Solution: choosing the biaxial strain in its plane that gives CdGeI6 (single layer) its wanted band gap

The task is to find the biaxial strain in its plane at which CdGeI6 (single layer) has a band gap of 0.342 eV, within 0.006 eV. The runs use PBEsol in GPAW 26.7.0. Results can be obtained for -0.8, 0, +0.8 and +1.6 %, and for no other settings.

At 0 %, the first run gives 0.395 eV. The result lies above the target. To find the direction, a second run is made at -0.8 %: 0.346 eV. This is within the tolerance, so the search ends here.